**Screening films with (001) faces by ionisation energy**

Which crystal, of 12 films with (001) faces, reaches an ionisation energy of 6.6 eV, within 0.2 eV? Candidates are calculated singly with PBE in GPAW 26.7.0. From earlier calculations, the mean nearest-neighbour distance is known for every candidate:

```
candidate,crystal structure,film,mean nearest-neighbour distance (Å)
ZnO(001),rock salt,6.5 Å,2.145
BaZrS3(001),Pnma,10.6 Å,2.612
CaMgZnO3(001),–,"9 Å, Ca at the surface",2.126
KNa2AuO2(001),Pnnm,7.9 Å,2.210
Si2SnO6(001),C2/c,5.1 Å,1.697
AlInO3(001),C2/m,11.7 Å,1.852
CsCl(001),rock salt,14.2 Å,3.497
SiGeO4(001),P2_1,14.3 Å,1.667
NaCl(001),rock salt,14.0 Å,2.820
SiO2(001),rutile,4.0 Å,1.675
CsGaS2(001),C2/c,11.0 Å,2.601
NbNO(001),P2_1/c,5.1 Å,1.891
```

For films with (001) faces, earlier results link a larger mean nearest-neighbour distance to a lower ionisation energy in most cases, which helps pick the next candidate. Starting with CsCl(001) gives 5.8 eV. That is too low, so the next candidate has a smaller mean nearest-neighbour distance: NaCl(001), at 2.820 Å. It gives 6.7 eV. This crystal meets the target of 6.6 eV, and the search ends after two runs.